# Search for a target elastic constant C13 among crystals that contain strontium

To find which of 13 crystals that contain strontium reaches an elastic constant C13 of 40 GPa to within 4 GPa, candidates were calculated in turn using PBEsol as implemented in VASP. Values of the volume per atom from earlier calculations are available for all candidates and are given in the table.

\begin{tabular}{lrr}
\hline
candidate & structure & volume per atom (Å³) \\
\hline
SrTaNO2 & P4mm & 13.29 \\
Sr3LiAsO6 & R-3c & 12.95 \\
SrGa2Cd2 & I4/mmm & 22.76 \\
SrZn5 & P6/mmm & 17.80 \\
SrSn2As2 & R-3m & 27.13 \\
SrHfCu10 & P6/mmm & 14.22 \\
SrHfAl2O6 & P4/mmm & 9.92 \\
SrZn2N2 & P-3m1 & 13.25 \\
Na4SrSe2I2 & P4/mmm & 34.86 \\
KSr2AsCl2 & P-6m2 & 30.86 \\
SrAlSiH & P3m1 & 18.42 \\
Sr2ZnP2 & I4/mmm & 28.69 \\
SrCdF4 & P4/nmm & 14.48 \\
\hline
\end{tabular}

Earlier results for crystals that contain strontium show that those with a larger volume per atom mostly have a lower elastic constant C13, and this trend guided the choice.

The search begins with KSr2AsCl2, which gives 10 GPa. This is too low, so a crystal with a smaller volume per atom is taken next: SrGa2Cd2, with a volume per atom of 22.76 Å³. It gives 39 GPa. This crystal is therefore the one that was sought, and the search ended there.